Calculations with PW91 in SIESTA were used to find at which pressure the lattice parameter a of Si2GeC (Pm) came to 5.8095 Å, within 0.0030 Å. Calculations could be carried out only at 0, 1.5, 3 and 4.5 GPa.

The search began at 0 GPa, where the calculation gave 5.8570 Å. The result up to this point was too high. Because pressure usually shortens the lattice parameters, the setting was changed to 3 GPa. This gave 5.8101 Å. This met the tolerance, and the search stopped after two runs.